# Screening crystals that contain lead for a target volume per atom

Which of 13 crystals that contain lead has a volume per atom of 15.92 Å³, within 0.80 Å³? The candidates are calculated one by one with r2SCAN in the unnamed code. For all candidates, the mean atomic mass is available beforehand. The values are as follows.

```
candidate         structure  mean atomic mass (u)
PbS               NiAs type                   120
TlPbF3     cubic perovskite                    94
PbS2                 rutile                    90
PbF2                   Pnma                    82
Nb3Pb                 Pm-3n                   121
PbF2               fluorite                    82
PbO               CsCl type                   112
PbSe2                rutile                   122
PbTe              rock salt                   167
PbSe               P6_3/mmc                   143
PbSe              NiAs type                   143
PbO                P6_3/mmc                   112
PbSe2                P6_322                   122
```

Earlier results for crystals that contain lead show that those with a higher mean atomic mass mostly have a larger volume per atom. This guides the choice of candidates.

A first calculation for PbO (P6_3/mmc) yields 20.74 Å³. With the value too high, TlPbF3 is chosen next for its lower mean atomic mass of 94 u. Its result is 21.81 Å³. For TlPbF3, the result deviates further from the target, which the rule of thumb does not predict. Factors other than the mean atomic mass evidently contribute, and the search continues. Since the value is too high, a candidate with a lower mean atomic mass follows, namely PbF2 (Pnma) with 82 u. The calculation gives 15.88 Å³. This crystal is therefore the one sought, and the search ends.